Goal: find which of 12 crystals that contain nitrogen has a minimum direct gap of 1.83 eV, within 0.07 eV. We calculate the minimum direct gap one candidate at a time with LDA in CP2K. Before these calculations, another method, PBE, relaxes the crystal structures.

The table below gives the mean atomic mass, known in advance, for each candidate.

| candidate | mean atomic mass (u) |
|---|---|
| Sc8AlInN10 (R-3m) | 32.08 |
| Sc2AlIn3N6 (P1) | 45.45 |
| ZnGeN2 (Pna2_1) | 41.51 |
| Ge2SnN4 (R3m) | 45.71 |
| Si3Ge3N8 (C2) | 29.59 |
| GaAlN2 (P4/mmm) | 31.18 |
| Sc3AlN4 (Pm) | 27.23 |
| Y3GaN4 (P3m1) | 49.06 |
| Si3GeSn2N8 (Pm) | 36.17 |
| ScGaN2 (P3m1) | 35.67 |
| AlB4N5 (R3m) | 14.03 |
| MgGeN2 (Pna2_1) | 31.24 |

Among crystals that contain nitrogen, a higher mean atomic mass mostly goes with a smaller minimum direct gap, according to earlier results. The search uses this to pick candidates. We begin the search at ScGaN2, which yields 2.11 eV. Too high. We pick Si3GeSn2N8 with a higher mean atomic mass of 36.17 u and obtain 1.99 eV. We need a lower value and turn to Sc2AlIn3N6, with a higher mean atomic mass of 45.45 u. It returns 1.67 eV. Linear estimate: a mean atomic mass of about 40.81 u. Nearest remaining candidate: ZnGeN2 (41.51 u). Result: 1.80 eV. That matches 1.83 eV, and the search ends with this crystal after four runs.